## Search over pressure for a specified minimum direct gap of CaF2 (fluorite)

This memo sets out a search for the pressure giving CaF2 (fluorite) a minimum direct gap of 8.01 eV within 0.04 eV, using PBE calculations in the unnamed plane-wave code. Runs are limited to -2, -1, 0, 0.3, 0.7, 1.5, 3, 5, 7.5 and 10 GPa, and no intermediate settings are available.

We began at 0 GPa, which gives 7.39 eV. The result falls short of the target, but one run cannot show the trend. A second run at 3 GPa gives 7.61 eV. On a linear estimate the target lies at roughly 8.45 GPa, so the next run was at 7.5 GPa. It gives 7.89 eV. A straight line through the last two runs reaches the target at about 9.43 GPa. The nearest available setting is 10 GPa, which gives 8.03 eV. 10 GPa gives 8.03 eV, which satisfies the target. In total, four runs were needed.